The biaxial strain in the (001) plane at which Sn (I4_1/amd) attains a specified volume per atom

At which biaxial strain in the (001) plane does the volume per atom of Sn (I4_1/amd) reach 27.79 Å³, within 0.04 Å³? This is determined here through WC calculations in SIESTA. The admissible settings are limited to 0, +0.8, +1.6 and +2.4 %.

Starting at 0 %, the value obtained is 27.53 Å³. At this stage the result is too low. It is known that stretching a crystal usually gives it more volume. The search therefore moves to +1.6 %, where the value is 28.02 Å³. A straight line through the last two runs reaches the target at about +0.85 %. The nearest available setting, +0.8 %, gives 27.77 Å³. This lies within the tolerance, and the search ends here.